**Crystals of space group Cm that contain phosphorus: which one has the wanted estimated Vickers hardness**

Among 9 crystals of space group Cm that contain phosphorus, one with an estimated Vickers hardness of 2.38 GPa is sought, within 0.04 GPa. The candidates are calculated one by one with GFN1-xTB in tblite 0.8.0.

Earlier calculations give the mean nearest-neighbour distance for every candidate. They are listed here.

| candidate | mean nearest-neighbour distance (Å) |
|---|---|
| In6SbAs3P2 | 2.6133 |
| Al2GaIn2P5 | 2.4240 |
| Al2Ga2InP5 | 2.4072 |
| AlInP2 | 2.4235 |
| Al8GaInP10 | 2.4085 |
| Al2Ga4SbAs2P3 | 2.4371 |
| Al5Ga2As6P | 2.4132 |
| Ga2AsP | 2.4560 |
| Al4Ga2AsP5 | 2.4019 |

Earlier results for crystals of space group Cm that contain phosphorus show a trend. Those with a larger mean nearest-neighbour distance mostly have a lower estimated Vickers hardness. This trend guides the choice of candidates.

First, Ga2AsP is calculated. It gives 4.99 GPa.

The value exceeds the target. The search moves to a larger mean nearest-neighbour distance. In6SbAs3P2 has 2.6133 Å and gives 2.38 GPa.

This crystal meets the target. No further candidates were checked.